I searched for the biaxial strain in the (0001) plane at which the maximum zone-centre phonon frequency without LO shift of Zr2Hf3Se10 (P-3m1) comes to 263 cm⁻¹, with a tolerance of 1 cm⁻¹, running PBE+D3(BJ) in the unnamed plane-wave code. Keep in mind that I can only compute at -0.5, 0, +0.5 and +1 %.

My first run was at -0.5 %, which gives 266 cm⁻¹. With the first run placed at one end of the range of settings and its result too high, all remaining candidates lie on a single side. Among them, 0 % comes next, and it gives 263 cm⁻¹. This is close enough to 263 cm⁻¹, so no further runs were needed.